Question: which biaxial strain in its plane brings the ionisation energy of MnBi2Te4 (single layer) to 4.97 eV, within 0.01 eV? Method: PBE in GPAW. No setting other than 0, +1, +2 and +3 % is open for a run.

The search starts at 0 %. The result there is 4.76 eV. An extreme setting was tried first. The value it gave was too low. Only one direction is left open. With +1 %, the value is 4.84 eV. The last two points, joined by a straight line, meet the target at about +2.6 %. The closest setting on offer is +3 %. There the value is 4.97 eV. The search ends here, after three runs. The result is within the tolerance.